The task is to determine the biaxial strain in the (0001) plane at which the density of SiSn (wurtzite) reaches 4.27 g/cm³, within 0.01 g/cm³. This is addressed by calculations with optB88-vdW in SIESTA. Calculations are available only at the following settings: -0.5, 0, +0.5 and +1 %.

At +1 %, the initial run gives 4.20 g/cm³. The value so far is too low. Since stretching a crystal usually lowers its density, the next run uses 0 %, which gives 4.27 g/cm³. The result agrees with the target of 4.27 g/cm³ within the tolerance, so no further runs are needed.